The question is which pressure brings the band gap of ZnSnO2 (P4mm) to 2.200 eV, within 0.020 eV. Runs with mBJ in VASP 6.6.1 are used to find it. The crystal structures had been relaxed with PBE+D3(BJ) before these calculations. The available runs cover the settings 0, 0.5, 1, 1.5 and 2 GPa. No other setting can be run.

At 0 GPa, the result is 2.358 eV. The first run was made at an extreme setting. Its result was too high. This left only the settings on one side as candidates. The next choice was 1 GPa, which gave 2.077 eV.

A linear estimate puts the target at roughly 0.56 GPa. The nearest setting, 0.5 GPa, gives 2.208 eV. This value is within the tolerance. The search ends after three runs.